**Finding the pressure that gives Na2LiSc3S6 (P2/m) a chosen volume per atom**

For Na2LiSc3S6 (P2/m), we look for the pressure that gives a volume per atom of 17.4 Å³, to within 0.2 Å³. Each run is a PET-MAD-S 1.6 calculation in UPET. Only the settings 0, 5, 10 and 20 GPa are open to calculation, and no values in between can be tried.

We begin at 0 GPa and obtain 18.4 Å³. So far the value is too high. Physics gives a clear hint here: pressure lowers the volume per atom. Following that hint, we move to 5 GPa and obtain 17.4 Å³. This is within the tolerance, and the search ends here after two runs.